Calculations with AM05 in SIESTA, one candidate at a time, are used to find which of 13 films that contain manganese has a maximum atomic spin moment of 4.5 μB, allowing 0.1 μB. All values refer to crystal structures that were relaxed beforehand with PBEsol.

Earlier calculations already provide the density of states near the Fermi level of each candidate, listed in the table below.

| candidate | crystal structure | film | DOS within 0.2 eV of the Fermi level (states/eV per atom) |
|---|---|---|---|
| RbMnTe2(100) | I-4m2 | 6.5 Å | 0.37 |
| MnCo(001) | – | 8 Å, Mn at the surface | 1.97 |
| MnFeCo2Ni2Pt2(110) | – | 8 Å, Fe at the surface | 1.06 |
| MnCoNiPt(110) | – | 8 Å, Mn at the surface | 1.16 |
| MnAs(001) | Pnma | 11.9 Å | 0.73 |
| NbMnO4(100) | I-4m2 | 5.8 Å | 0.14 |
| MnInNi2(110) | Heusler | 8.4 Å | 0.69 |
| MnNiTe2(11-20) | R-3m | 5.7 Å | 0.54 |
| MnSi(001) | P2_13 | 6.7 Å | 0.62 |
| LaMnSi(100) | P4/nmm | 8.0 Å | 0.98 |
| MnFeTe2(10-10) | P-3m1 | 7.0 Å | 0.93 |
| Nb2MnCrP2(100) | Pmn2_1 | 7.0 Å | 0.91 |
| Mn2AsP(010) | Pmc2_1 | 5.9 Å | 0.85 |

Earlier results for films that contain manganese offer a useful guide: among them, a higher density of states near the Fermi level mostly goes with a smaller maximum atomic spin moment. That pattern shapes the choice of which candidate to try. The first candidate is MnNiTe2(11-20), and its maximum atomic spin moment comes out at 4.2 μB. That is too low, so the next candidate should have a lower density of states near the Fermi level: RbMnTe2(100), with 0.37 states/eV per atom. It gives 4.5 μB. That is within the tolerance, so this crystal is the one the search was looking for, found after two runs.